The question here is which of 14 crystals of two elements has a bulk modulus of 34 GPa, within 7 GPa. The bulk modulus is calculated with LDA in GPAW, one candidate at a time.

Here is the mean nearest-neighbour distance of each candidate, as known from earlier calculations:

| candidate | structure | mean nearest-neighbour distance (Å) |
|---|---|---|
| GeTe | R3m | 2.8137 |
| MgO | Pm-3n | 1.9543 |
| LaBi3 | Cu3Au type | 3.4612 |
| InP | zinc blende | 2.5183 |
| InN | zinc blende | 2.1345 |
| ScCd | CsCl type | 2.9738 |
| CuIr | P4/mmm | 2.6040 |
| Li2Mg | cubic Laves | 2.8638 |
| ScB2 | P6/mmm | 2.0210 |
| Si5Sn | P3m1 | 2.3698 |
| SiGe | P3m1 | 2.3681 |
| ZrRh | CsCl type | 2.7962 |
| SrB6 | Pm-3m | 1.8743 |
| Cu2O | Pn-3m | 1.8120 |

Among crystals of two elements, a larger mean nearest-neighbour distance has mostly gone with a lower bulk modulus in earlier results. That helped decide which candidate to try.

1. The first calculation, for InN, gave 148 GPa.
2. That is too high, so the next candidate has a larger mean nearest-neighbour distance: GeTe, with 2.8137 Å. It gave 49 GPa.
3. The linear estimate from the last two results is a mean nearest-neighbour distance of about 2.9166 Å. The remaining candidate nearest to that is Li2Mg, at 2.8638 Å, and it gave 24 GPa.

The short version is that the search found nothing. Its guiding rule and the values we have so far point to a mean nearest-neighbour distance between 2.8137 Å and 2.8638 Å for the crystal we are after. Among the candidates still untried, none has a value in that interval. Of everything we computed, Li2Mg was nearest, at 24 GPa.